### Volume per atom of Nb3Si (Pm-3n) as a function of strain along [001] under uniaxial stress

At which strain along [001] under uniaxial stress does the volume per atom of Nb3Si (Pm-3n) reach 16.969 Å³, within 0.006 Å³? We answer this with calculations using PET-OMat-S in UPET. For this question, the set of allowed settings is fixed: 0, +0.8, +1.6 and +2.4 %.

Run 1 is at +0.8 % and gives 16.876 Å³. At this point the result is too low. It is known that stretching a crystal usually gives it more volume. Applying this, the next setting is +1.6 %, and the run gives 16.916 Å³. A straight line through the last two runs reaches the target at about +2.66 %. The nearest available setting is +2.4 %, and it gives 16.967 Å³. This lies within the tolerance around the target, and the search is complete after three runs.